Task: pick out, from 9 crystals that contain gallium, one with a formation energy of -0.38 eV/atom (within 0.07 eV/atom). The formation energy comes from PBEsol runs in Quantum ESPRESSO 7.5, one crystal per run. The known values of mean atomic mass for the candidates are as follows.

| candidate | structure | mean atomic mass (u) |
|---|---|---|
| GaBi | P4/nmm | 139.4 |
| Ga4P3N | Cm | 48.2 |
| AlGaIn2As4 | I-4 | 78.3 |
| Ga2In3Sb2As3 | R3m | 95.2 |
| GaAsO4 | P3_121 | 34.8 |
| GaTlP2 | R3m | 84.0 |
| AlGa3Pb2O8 | P1 | 55.6 |
| Ti4Ga2CN | P-3m1 | 44.6 |
| V2AlGaO8 | P-1 | 27.2 |

For crystals that contain gallium, earlier results link mean atomic mass and formation energy. Where the mean atomic mass is higher, the formation energy is mostly higher too. That steers the search.

Ga4P3N comes first. Its formation energy is -0.19 eV/atom.

The result is above the target. We move to GaAsO4, with a lower mean atomic mass of 34.8 u. Its result is -1.48 eV/atom.

A straight line through the last two results puts the target at a mean atomic mass of about 46.2 u. Of the candidates left, Ti4Ga2CN comes nearest, at 44.6 u, and it gave -1.10 eV/atom.

Consider where the search has led. The rule we followed, together with the results, puts the mean atomic mass of the wanted crystal between 44.6 u and 48.2 u. We have no untried candidate in that range, so the search stops. Of all the results, that of Ga4P3N came nearest, at -0.19 eV/atom.